At what pressure does the density of TaNb3C4 (C2/m) reach 9.334 g/cm³, within 0.009 g/cm³? To be settled by PBE calculations in CP2K. Calculations are limited to the settings 0, 1.5, 3 and 4.5 GPa.

The first calculation, at 0 GPa, comes out at 9.317 g/cm³. As the value is too low and pressure raises the density, the search moves to 3 GPa. This gives 9.408 g/cm³.

Since 0 GPa and 3 GPa bracket the target, tried 1.5 GPa, which lies between them. It gives 9.363 g/cm³. Between 0 GPa and 1.5 GPa there is no further setting, and the target of 9.334 g/cm³ sits between them. Neither result is within tolerance. Nearest: 0 GPa, giving 9.317 g/cm³. Interpolating linearly gives about 0.6 GPa.